We look for the share of Ca replaced by Sr that brings the density of Ca3AsBr3 (Pm-3m) to 3.48 g/cm³, allowing a deviation of 0.02 g/cm³. Each run uses r2SCAN in GPAW. Runs are possible at 0, 33.3, 66.7 and 100 % and at no other setting.

The first run, at 100 %, gives 3.91 g/cm³. Next comes 33.3 %, which gives 3.62 g/cm³. It is chosen because the first run, made at the extreme setting, gave a value that was too high, so only settings on the opposite side are left to try. From a straight line through the two latest points, the target should be near 1 %. At 0 %, the nearest possible setting, we get 3.47 g/cm³. This meets the target of 3.48 g/cm³ within the tolerance, and the search ends.